**Searching crystals with the Heusler structure for a target Fermi velocity**

Among 15 crystals with the Heusler structure, I looked for one with a Fermi velocity of 8.12 ×10⁵ m/s, within 0.40 ×10⁵ m/s. I calculated the Fermi velocity with LDA in VASP, one candidate at a time. The table below lists the volume per atom of each candidate, taken from earlier calculations.

| candidate | volume per atom (Å³) |
|---|---|
| Li2AuPd | 12.71 |
| CuRh2Sn | 14.07 |
| TiNbAl2 | 15.71 |
| TiAlMo2 | 14.77 |
| LiGa2Pt | 13.73 |
| LiIn2Ru | 16.16 |
| MnGa2Co | 11.48 |
| AlFe2Mo | 11.82 |
| Li2MgPb | 18.57 |
| ZrTiNi2 | 14.12 |
| LiAlAu2 | 14.58 |
| AlNi2Mo | 12.18 |
| AuPd2Bi | 17.32 |
| Ag2AuSn | 17.90 |
| Mg2CdAu | 17.86 |

The choice of candidates follows earlier results for crystals with the Heusler structure: there, those whose volume per atom is larger mostly have a Fermi velocity that is higher as well.

The first candidate was TiAlMo2. Its Fermi velocity came out as 3.15 ×10⁵ m/s. That is too low, so I moved to a crystal with a larger volume per atom: AuPd2Bi, at 17.32 Å³. It gave 8.05 ×10⁵ m/s. That matches the target of 8.12 ×10⁵ m/s within the tolerance, which makes this crystal the one sought. The search took two runs.